Among 10 crystals of space group P-4m2, we looked for a band gap of 1.1 eV, within 0.1 eV. The band gap was computed with rSCAN in GPAW for one candidate at a time. The structures used here had been relaxed with r2SCAN.

Below, the candidates are listed with their known mean atomic mass.

| candidate | mean atomic mass (u) |
|---|---|
| LaNbO4 | 49 |
| LuNbO4 | 55 |
| LiInSe2 | 70 |
| SiGe3 | 61 |
| YNbO4 | 41 |
| AlAgTe2 | 98 |
| Zr2Hf4SiGeO16 | 52 |
| Cd2TeSe | 108 |
| ScNbO4 | 34 |
| SiGe2Pb | 95 |

The choice of candidates followed a trend from earlier results for crystals of space group P-4m2. In these, the band gap mostly falls as the mean atomic mass rises. The first calculation, for Cd2TeSe, gives 0.9 eV. The value is too low. The next candidate, AlAgTe2, has a lower mean atomic mass of 98 u and gives 1.0 eV. This is the crystal that was sought.